## Search of crystals that contain tin for a given bulk modulus

Which of 16 crystals that contain tin has a bulk modulus of 56.88 GPa, within 6.00 GPa? The bulk modulus is calculated with PBEsol in the unnamed code, one candidate at a time. For each candidate, the volume per atom from earlier calculations is as follows.

```
candidate      structure  volume per atom (Å³)
InAuPd2Sn2         P-3m1                 19.37
Si6GeSn3C2            P3                 19.13
Au8Sn             I4/mmm                 17.60
SnPI                  Cm                 30.29
Fe2PtSn            F-43m                 14.57
NiAgSn2            P-3m1                 19.32
Pt2Sn3          P6_3/mmc                 21.35
Si6GeSnO16            C2                 15.28
MgSnP             P4/nmm                 22.27
Ag2AuSn            P-3m1                 18.77
SnC               P6_3mc                 15.92
WSn3O8              Immm                 12.26
ZrSn2N4              R3m                 13.34
SiSn3              P-4m2                 30.73
ScAuSn      half-Heusler                 22.05
SiGeSn2O8            P-1                 10.28
```

In earlier results for crystals that contain tin, the bulk modulus is mostly lower where the volume per atom is larger. Candidates are chosen accordingly. NiAgSn2 comes first and gives 96.97 GPa. This is too high, so a crystal with a larger volume per atom comes next: MgSnP, with 22.27 Å³. It gives 59.07 GPa. The result is within the tolerance, and this crystal is the one sought.